The maximum zone-centre phonon frequency without LO shift of GaTe (single layer) should come to 255.50 cm⁻¹, within 0.70 cm⁻¹. I searched for the biaxial strain in its plane that does this, using SevenNet-l3i5+D3(BJ) in SevenNet. We can only run it at 0, +1.5, +3 and +6 %.

The starting point was +6 %, which gave 243.60 cm⁻¹. The value from the first run was too low, and that run already used an extreme setting. So the search can only go one way. +1.5 % comes next and gives 255.91 cm⁻¹. This lies within the tolerance of the target. The search took two runs. Between the runs, an interpolation puts exactly 255.50 cm⁻¹ near +1.65 %.